# Controlling the band gap of Si3N4 (P6_3/m) with the share of Si replaced by Sn

The question here is at which share of Si replaced by Sn the band gap of Si3N4 (P6_3/m) comes to 4.9 eV, to within 0.2 eV. Calculations with r2SCAN in the unnamed plane-wave code are used to find it. Keep in mind that runs are possible at 0, 16.7, 66.7, 83.3 and 100 % and at no other settings.

The first run, at 100 %, gives 0.5 eV. Since the first run sat at an extreme setting and gave too low a value, only one direction is left to search. The next run used 66.7 %. It gave 1.5 eV. The last step went the right way but not far enough, so we go further, to 16.7 %. This gives 3.5 eV. The direction was right, but the target is not yet reached. Going on to 0 %, we obtain 5.0 eV. The result is within the tolerance of the target value, so no further runs are needed. In total the search took four runs.